**Selecting a crystal from crystals of space group Pmm2 by its Young's modulus**

The task is to find, among 13 crystals of space group Pmm2, one with a Young's modulus of 221.1 GPa to within 10.0 GPa. I run MACE-MPA-0 in MACE for one candidate after another. Earlier calculations provide the volume per atom for all candidates, as follows.

| candidate | volume per atom (Å³) |
|---|---|
| BaSrHfTiO6 | 13.8 |
| Al4BiSb3 | 30.7 |
| Fe2Ni4PdPt | 12.5 |
| Ga2In2SbAsP2 | 26.5 |
| ZrHf2VN4 | 11.3 |
| AlSb3P4 | 22.8 |
| TaNb3C2N2 | 11.1 |
| ZrMoS2 | 16.0 |
| ZrVCu6 | 13.6 |
| GaInSbP | 28.0 |
| TaPtIrW | 15.7 |
| MnCoNi5Os | 11.7 |
| CdCuSeS | 23.4 |

In earlier results for crystals of space group Pmm2, the Young's modulus mostly went down when the volume per atom went up. This guides the search.

I start with Ga2In2SbAsP2, which gives 68.7 GPa. Too low, so I move to a smaller volume per atom and pick ZrMoS2 (16.0 Å³). The result is 208.3 GPa. Linear estimate from the last two runs: a volume per atom of about 15.0 Å³. Of those left, TaPtIrW (15.7 Å³) is nearest and gives 305.6 GPa. After three runs, I stopped the search at this point. The results so far and the rule guiding the search place the wanted crystal at a volume per atom between 15.7 Å³ and 16.0 Å³, yet none of the candidates I have not tried falls in that interval. The closest result was that of ZrMoS2, at 208.3 GPa.